### A search over share of La replaced by Y for a target lattice parameter c in La3NbO7 (Cmcm)

We want to find the share of La replaced by Y at which La3NbO7 (Cmcm) has a lattice parameter c of 7.5103 Å, to within 0.0200 Å. The calculations are done with PBE in VASP. The runs can only be carried out at the following settings: 0, 33.3, 66.7, 83.3 and 100 %.

The starting point is 0 %, with a result of 7.8245 Å. Because the opening run was made at an extreme setting and already gave a value that is too high, the search can only move in one direction. We continue with 66.7 %, which yields 7.6313 Å. Since the last step moved toward the target but fell short, we continue in the same direction to 83.3 %, which yields 7.5647 Å. The last two runs, joined by a straight line, point to roughly 97 %. At 100 %, the nearest setting available, the result is 7.5036 Å. Since this value is within the tolerance, we stop here, after four runs.